# Share of P replaced by Sb and the density of AlBPN (P-6m2)

At which share of P replaced by Sb does the density of AlBPN (P-6m2) reach 2.4 g/cm³, within 0.1 g/cm³? This is answered by calculations with PBE+D3(BJ) in GPAW 26.7.0. Calculations are available only at the following settings: 0, 33.3, 66.7 and 100 %.

At 66.7 %, the starting point, the result is 3.9 g/cm³. The target is lower than this. A second run, at 33.3 %, is needed to see in which direction to proceed, and it gives 3.2 g/cm³. Continuing in the same direction, the next run is at 0 %, giving 2.4 g/cm³. The result lies within the tolerance of the target value, and the search stops after three runs.